We search 11 crystals of two elements for a density of 4.6 g/cm³ within 0.6 g/cm³, running MACE-MPA-0 in MACE 0.3.16 on one candidate after another.

Below, the table shows the mean atomic mass already available for all candidates.

| candidate | mean atomic mass (u) |
|---|---|
| Mg2C (antifluorite) | 20.2 |
| TaCo2 (cubic Laves) | 99.6 |
| MgAl (P4/mmm) | 25.6 |
| SiGe5 (P-62m) | 65.2 |
| AgBi2 (Cmcm) | 175.3 |
| Ti2N (CdI2 type) | 36.6 |
| MgAu (CsCl type) | 110.6 |
| TaW3 (Fm-3m) | 183.1 |
| CaSe (rock salt) | 59.5 |
| VPt2 (Immm) | 147.0 |
| IrRu3 (Pmm2) | 123.9 |

The choice draws on earlier results for crystals of two elements: where the mean atomic mass is higher, the density is mostly higher as well. The first calculation, for TaCo2, returns a density of 13.0 g/cm³. That is too high, so the next candidate has a lower mean atomic mass: MgAl, at 25.6 u. It gives 2.2 g/cm³. From the last two results, a linear estimate gives a mean atomic mass of about 42.0 u. The closest candidate left is Ti2N (36.6 u), which gives 4.9 g/cm³. That result matches the target within the tolerance, and this crystal is the one the search looks for.